## Setting the minimum direct gap of MoTeSe (P-3m1) through the choice of biaxial strain in the (0001) plane

Which biaxial strain in the (0001) plane gives MoTeSe (P-3m1) a minimum direct gap of 1.135 eV, within 0.006 eV? Runs with optB88-vdW in VASP settle it. The calculations use structures relaxed previously with rev-vdW-DF2. Runs can be done only at 0, +0.5, +1 and +1.5 %.

The first run, at 0 %, gives 1.220 eV.

The first run used an end setting of the range and its result was too high, so only settings on one side remain. The next is +0.5 %, which gives 1.179 eV.

From a straight line through the last two points, the target lies at about +1.04 %. At +1 %, the nearest available setting, the run gives 1.138 eV.

The result is close enough to 1.135 eV, and the search ends here.